Calculations with PET-MAD-S 1.6+D3(BJ) in UPET are used to find the strain along [111] under uniaxial stress at which KCl (CsCl type) has a transverse strain of 0.3 %, within 0.1 %. Only the settings -2, -1, +1 and +2 % are available for runs.

The search is started at +2 %, where -0.7 % is obtained.
Because a crystal that is stretched in one direction usually shrinks across it, and the value so far is too low, the search was moved to +1 %. A value of -0.3 % was found.
A straight-line estimate through the last two points gives about -0.5 %. The nearest available setting is -1 %, and it yields 0.3 %.
With this, 0.3 % is reached within the tolerance, and no further setting is tried.